Searching crystals of space group I4/mmm that contain oxygen for a target minimum direct gap

Which of 9 crystals of space group I4/mmm that contain oxygen has a minimum direct gap of 2.555 eV, within 0.090 eV? The minimum direct gap is calculated with TASK in GPAW 26.7.0 for one candidate at a time. All structures used here had first been relaxed with PBEsol.

Below, each candidate is listed with its mean atomic mass, which is already known.

```json
[
  {"candidate": "TiPb2O4", "mean atomic mass (u)": 75.2},
  {"candidate": "Ba2HfO4", "mean atomic mass (u)": 73.9},
  {"candidate": "Ba2PbO4", "mean atomic mass (u)": 78.0},
  {"candidate": "Ba4As2O", "mean atomic mass (u)": 102.2},
  {"candidate": "Ba3TeO2", "mean atomic mass (u)": 95.3},
  {"candidate": "Ba3SO2", "mean atomic mass (u)": 79.3},
  {"candidate": "Sr2TiO4", "mean atomic mass (u)": 41.0},
  {"candidate": "Ba2TiO4", "mean atomic mass (u)": 55.2},
  {"candidate": "Ba2ZrO4", "mean atomic mass (u)": 61.4}
]
```

The choice of candidates rests on earlier results for crystals of space group I4/mmm that contain oxygen: in these, a higher mean atomic mass usually comes with a smaller minimum direct gap.

Ba2ZrO4 is taken first, with a result of 4.352 eV. The result is too high. The next candidate therefore has a higher mean atomic mass: Ba3TeO2, at 95.3 u, which gives 2.512 eV. It is thus the crystal that was looked for.